# Setting the biaxial strain in the (0001) plane so that NaBiS2 (R-3m) has the required band gap

Task: determine the biaxial strain in the (0001) plane for which the band gap of NaBiS2 (R-3m) equals 1.350 eV to within 0.010 eV, using LDA calculations in SIESTA 5.4.2. Restrict the search to -1.6, -0.8, 0, +0.8 and +1.6 %, since these are the only settings at which runs can be carried out.

We start at 0 % and obtain 1.386 eV. The result is too high. To find the direction a second run is needed: at +1.6 % it gives 1.245 eV.

The results at 0 % and +1.6 % bracket the target. At +0.8 %, between them, we obtain 1.320 eV. The target of 1.350 eV falls between the results for 0 % and +0.8 %, which are adjacent settings, yet neither result is within the tolerance. We therefore report the closest, +0.8 %, at 1.320 eV. Linear interpolation between the two places the target at roughly +0.44 %.

The table below lists every run described above, in the order in which it was carried out.

| strain (%) | band gap (eV) |
|---|---|
| 0 | 1.386 |
| 1.6 | 1.245 |
| 0.8 | 1.320 |